Our task concerns AlBAsN (P-6m2). We look for the pressure at which its density is 3.71 g/cm³, within 0.02 g/cm³. The calculations use PET-OMAD-S+D3(BJ) and run in UPET. Keep in mind that only a few settings are available. They are 0, 1.5, 3 and 4.5 GPa.

Let us start with 0 GPa. The result is 3.57 g/cm³. The current value is too low. Here the physics helps, since pressure raises the density. The next setting is therefore 1.5 GPa. It gives 3.72 g/cm³. We have hit the target within the tolerance. The search is over. Interpolating between our results gives a more precise estimate. The value 3.71 g/cm³ would be reached at roughly 1.40 GPa.